### Finding the pressure that gives ReMo3S8 (Imm2) its target density

We want the pressure at which the density of ReMo3S8 (Imm2) comes to 6.11 g/cm³, give or take 0.02 g/cm³. Calculations with PBE+D3(BJ) in VASP 6.6.1 should tell us. The settings available for runs are 0, 1, 2 and 3 GPa, and only those.

Starting point: 0 GPa, which gives 5.89 g/cm³. So far the result is too low. We know that pressure raises the density, so that points to 1 GPa as the next setting. It gives 6.00 g/cm³.

A straight line through the last two runs reaches the target at about 2.0 GPa. The nearest available setting is 2 GPa, which gives 6.10 g/cm³. That result is within the tolerance, which wraps up the search after three runs.